# Finding the strain along the line at right angles to a shortest lattice vector under uniaxial stress for a target band gap in PtSe2 (single layer)

The goal is a band gap of 1.23 eV for PtSe2 (single layer), within 0.02 eV. The setting varied is the strain along the line at right angles to a shortest lattice vector under uniaxial stress. Calculations use PBEsol in ABINIT. Runs are possible only at the following settings: 0, +1, +2 and +4 %.

The first run is at 0 %. It gives 1.37 eV.

An extreme setting was used first. Its result is too high. This leaves the settings on one side only. The workflow selects +1 % from them and obtains 1.33 eV.

A straight line through the last two runs reaches the target at about +3.5 %. The nearest available setting is +4 %. The run at +4 % gives 1.17 eV.

The last two results define a straight line. This line meets the target at about +2.9 %. The next run uses the nearest setting, +2 %, and gives 1.28 eV.

The target of 1.23 eV lies between the results for +2 % and +4 %. These two settings are neighbours in the available range. Neither result is within the tolerance. The closest is +2 %, with 1.28 eV. A straight line between the two results reaches the target at about +2.9 %.